Searching crystals of space group P3m1 for a target maximum zone-centre phonon frequency without LO shift

The search is for a crystal among 11 crystals of space group P3m1 whose maximum zone-centre phonon frequency without LO shift is 313.5 cm⁻¹, within 8.0 cm⁻¹. Candidates are calculated one at a time with PBE in GPAW.

Below, each candidate is listed with its mean atomic mass, which is already known.

```
candidate,mean atomic mass (u)
MgZn2CdS4,49.46
AlWCN,59.21
Na3Li3Sb2,41.66
Na3Li3As2,29.95
Cd3HgSeS3,89.12
AlInSbAs,84.62
In3AsP2,80.22
GaIn2Sb2As,102.97
Na3Li3Bi2,63.47
YAgSe2,88.68
SiSn,73.40
```

Previous results for crystals of space group P3m1 show mean atomic mass and maximum zone-centre phonon frequency without LO shift mostly moving in opposite directions, those with a higher mean atomic mass having a lower maximum zone-centre phonon frequency without LO shift. This guides the selection. MgZn2CdS4 is taken first, with a result of 367.0 cm⁻¹. The value exceeds the target, so the search moves to a higher mean atomic mass, taking AlWCN (59.21 u). Its result is 745.3 cm⁻¹. Against the rule of thumb, AlWCN moved the value away from the target. The mean atomic mass alone does not decide the result, and the search continues. Since the value is too high, GaIn2Sb2As is chosen next for its higher mean atomic mass of 102.97 u. It yields 232.9 cm⁻¹. A straight line through the last two results puts the target at a mean atomic mass of about 96.09 u. Among the crystals left, Cd3HgSeS3 comes nearest, with 89.12 u, and it gives 276.3 cm⁻¹. The last two results, joined by a straight line, point to a mean atomic mass of about 77.25 u. The next candidate is In3AsP2, whose mean atomic mass of 80.22 u comes closest, and it gives 311.0 cm⁻¹. With this result the search is complete after five runs, and this crystal is the one sought.